Here we look for a crystal with an ionisation energy of 5.45 eV, within 0.10 eV, among 16 films that contain nitrogen. One candidate at a time is calculated with PBEsol using VASP. Since the band gap of each candidate was calculated earlier, we can list it right away:

```
candidate          crystal structure                     film  band gap (eV)
Si2CN4(100)                     Aea2                   11.0 Å            3.7
Mg2BeSi3N6(110)                    –  10 Å, Be at the surface            2.7
Si2N2O(110)                   Cmc2_1                   14.1 Å            3.7
YScInN3(11-20)                  P3m1                    8.3 Å            0.8
AlGaPN(010)                       Cm                    8.7 Å            0.8
TaNO(100)                       C2/m                    6.2 Å            2.3
Sc2AlGa3N6(10-10)               P31m                    4.9 Å            1.5
LaVN2F2(110)                    Imma                    5.3 Å            1.7
CdGeN2(010)                        –  14 Å, Cd at the surface            1.0
Al2InPN2(11-20)                 P3m1                    3.5 Å            2.0
AlN(001)                           –  10 Å, Al at the surface            3.4
MgZn2N2(10-11)                 P-3m1                    5.1 Å            0.2
Ca3AsN(001)                     Pnma                    6.6 Å            0.6
Al2In2AsN3(010)                   Cm                    3.5 Å            1.9
Ge2SnN4(010)                  P2_1/m                    6.4 Å            0.7
ScAlN2(001)                 I4_1/amd                    8.4 Å            1.2
```

Here a trend helps: among films that contain nitrogen, a larger band gap mostly goes with a higher ionisation energy, according to earlier results. This guides which candidate to try next. The first candidate is Si2CN4(100), and its ionisation energy comes out as 6.61 eV. Because the result is too high, we choose Mg2BeSi3N6(110), whose band gap of 2.7 eV is smaller. Its result is 6.32 eV. The value lies above the target. A crystal with a smaller band gap is therefore next: Al2InPN2(11-20), whose band gap is 2.0 eV. It gives 5.78 eV. Using a straight line through the two latest results, the estimate is a band gap of about 1.6 eV. Of the candidates left, LaVN2F2(110) (1.7 eV) is closest, and its result is 5.45 eV. This crystal matches the target, which ends the search after four runs.